This search concerns FeSn2 (I4/mcm): which strain along [001] under uniaxial stress brings its transverse strain to -0.820 %, within 0.080 %? Each run is a calculation with CHGNet 0.3.0 in the chgnet package. Only the settings -2, -1, +1 and +2 % are available for runs.

The first run, at -2 %, gives 0.751 %. As a crystal that is stretched in one direction usually shrinks across it, and the present result is too high, the setting +1 % lies on the appropriate side. Its run gives -0.413 %. A straight line through the last two runs reaches the target at about +2.0 %. The nearest setting available is +2 %, which gives -0.795 %. Since this is within the tolerance, the search is closed, having taken three runs in total.